In this example, the question is at which share of N replaced by C the lattice parameter a of ScN (rock salt) reaches 4.6349 Å, within 0.0080 Å. To answer it, we run calculations with PBEsol in VASP. Keep in mind that runs can only be done at the following settings: 0, 25, 50, 75 and 100 %.

To begin, a run at 75 % yields 4.5965 Å. The value is too low. To learn which way to move, we need a second point, so we run at 25 % and get 4.5130 Å. From the last two runs, a linear estimate puts the target at roughly 98 %. We take 100 %, the nearest available setting, and obtain 4.6384 Å. That is within the tolerance of the target, so the search is finished.

Below, each run from the steps above appears once, in the same order as in the text.

\begin{tabular}{lr}
\hline
share replaced (\%) & a (Å) \\
\hline
75 & 4.5965 \\
25 & 4.5130 \\
100 & 4.6384 \\
\hline
\end{tabular}